At which biaxial strain in the (0001) plane does the minimum direct gap of Li2NbBiO6 (R3) come to 2.82 eV, within 0.01 eV? We answer this with HSE06@PBE calculations in GPAW. For the structures, we relied on a prior relaxation with PBE. The settings we can compute are limited to 0, +1.2, +2.4 and +3.6 %.

Our first run is at +2.4 % and gives 2.76 eV. Too low so far. Since one run gives no direction, we add a run at 0 % and get 2.87 eV.

Drawing a straight line through the last two results puts the target at about +1.1 %. We run at +1.2 %, the closest setting available, and get 2.83 eV. This is close enough to the target of 2.82 eV, and the search ends after three runs.